This example searches among 14 crystals of space group Cm. The goal is a band gap of 2.634 eV, within 0.100 eV. Each run calculates one candidate with B3LYP in VASP 6.6.1. Before these calculations, the structures had been relaxed with r2SCAN.

The mean atomic mass is known in advance for each crystal. Here are the values.

```
candidate    mean atomic mass (u)
Ga4SbAs3                    78.18
Cd2TeS                      96.12
In2AsP                      83.88
Pb2TeS                     143.51
Al5InAs3P3                  47.28
Al2In4As3P3                 69.24
YScGa4N6                    41.40
Zn2TeS                      72.60
Mg2TeS                      52.07
ScGaN2                      35.67
Ti3VO8                      26.88
Sc3Al3In2N8                 34.84
AlGa4AsP4                   50.47
Hg2TeS                     140.21
```

Among crystals of space group Cm, a higher mean atomic mass mostly goes with a smaller band gap. This is known from earlier results, and it guides our choice. Start with Hg2TeS. Its band gap is 0.576 eV. This is too low. So we pick a crystal with a lower mean atomic mass: Zn2TeS, with 72.60 u. It gives 2.750 eV. A straight line through the last two results puts the target at a mean atomic mass of about 76.21 u. Of the crystals left, Ga4SbAs3 comes nearest, with 78.18 u. It gives 0.763 eV. After three runs, the search ends without a match for 2.634 eV. The mean atomic mass we need lies between 72.60 u and 78.18 u. This follows from the results and the rule that guided the search. No untried candidate lies in that window. The closest value we found was 2.750 eV, for Zn2TeS.